# Finding the pressure that gives Ni3Pt (Cu3Au type) the wanted mean nearest-neighbour distance

The question here is which pressure gives Ni3Pt (Cu3Au type) a mean nearest-neighbour distance of 2.552 Å, within 0.001 Å, and we settled it with TPSS calculations in VASP 6.6.1. Calculations are available only at 0, 2, 4 and 6 GPa, so the answer is limited to these settings.

A first calculation at 0 GPa yields 2.559 Å.

It is known that pressure usually brings the atoms closer together. As the value so far is too high, the search turned to 4 GPa, where the result was 2.545 Å.

By a linear estimate from the last two results the target lies near 2.0 GPa, so the next run was at 2 GPa, the closest available, giving 2.552 Å.

This is within the tolerance, which ends the search after three runs.

The table below lists all runs described above, in the order in which they were made.

```
pressure (GPa)  mean nearest-neighbour distance (Å)
0                                             2.559
4                                             2.545
2                                             2.552
```